## Finding the biaxial strain in the (010) plane that gives ZrHf3 (Pmm2) a set Fermi velocity

The task was to find the biaxial strain in the (010) plane that brought the Fermi velocity of ZrHf3 (Pmm2) to 3.196 ×10⁵ m/s, within 0.020 ×10⁵ m/s. Calculations were done with PBEsol in CP2K 2026.2. Only the settings -2.4, -1.2, 0, +1.2 and +2.4 % were accessible to the calculations.

The first run, at 0 %, gave 3.323 ×10⁵ m/s. The value was above the target, and the direction was not yet known, so we tried +1.2 % next. This gave 3.436 ×10⁵ m/s. A linear estimate from the last two runs put the target near -1.3 %, so we ran at -1.2 %, the closest setting available. It gave 3.201 ×10⁵ m/s. The value was within the tolerance, which ended the search.